# A target band gap among crystals of space group I-4

Which of 10 crystals of space group I-4 has a band gap of 5.28 eV, within 0.10 eV? We calculate the band gap for one candidate at a time with PBE+D3(BJ) in CP2K. Earlier calculations give the volume per atom of each candidate, as listed below.

```
candidate	volume per atom (Å³)
Li2GePbSe4	27.3
Li2CdSiSe4	23.7
Ag2SnPbSe4	30.6
Li2GePbTe4	33.9
CdAg2SiSe4	25.5
MgAg2GeS4	22.2
CdCu2SiSe4	22.5
CdAu2SiSe4	25.2
CsAs4F13	17.1
GaCu2BSe4	19.4
```

Looking at earlier results for crystals of space group I-4, a larger volume per atom usually comes with a smaller band gap. The search makes use of this.

First up is GaCu2BSe4, which gives 0.86 eV.

The value falls short, so we move to CsAs4F13, with a smaller volume per atom of 17.1 Å³, and obtain 5.22 eV.

That settles it: this is the crystal the search set out to find.